# Which of the crystals that contain cobalt has the wanted density

The aim is to identify, among 11 crystals that contain cobalt, a crystal with a density of 7.3 g/cm³ within 0.2 g/cm³, calculating the density of one candidate after another with MACE-MPA-0 in MACE.

The candidates are listed below together with their known mean atomic mass.

| candidate | structure | mean atomic mass (u) |
|---|---|---|
| FeCoSn2 | P6/mmm | 88.0 |
| Al10Co3PtRh | Pm | 49.6 |
| CoNi2Si4Ge2 | Imm2 | 48.2 |
| TiZn2Co | Heusler | 59.4 |
| Fe4Co2NiPt | C2/m | 74.4 |
| CoPt5Si2Ge | Pm | 129.2 |
| FeCo3S8 | R-3 | 40.8 |
| ZnCo2Ge | Heusler | 64.0 |
| Al2Co | I4/mmm | 37.6 |
| V3Co2RuSi3 | Imm2 | 50.7 |
| AlCo3 | P-3m1 | 50.9 |

The choice is guided by earlier results for crystals that contain cobalt, in which the mean atomic mass and the density mostly rise together.

The search opens with CoNi2Si4Ge2, for which the result is 5.7 g/cm³. Since the result lies below the target, the next candidate should have a higher mean atomic mass. The crystal ZnCo2Ge, with 64.0 u, gives 8.9 g/cm³. A straight line through the last two results puts the target at a mean atomic mass of about 56.1 u. Of the candidates left, TiZn2Co comes nearest, at 59.4 u, and gives 7.3 g/cm³. This meets the target of 7.3 g/cm³ within the tolerance, so this crystal is the match, after three runs.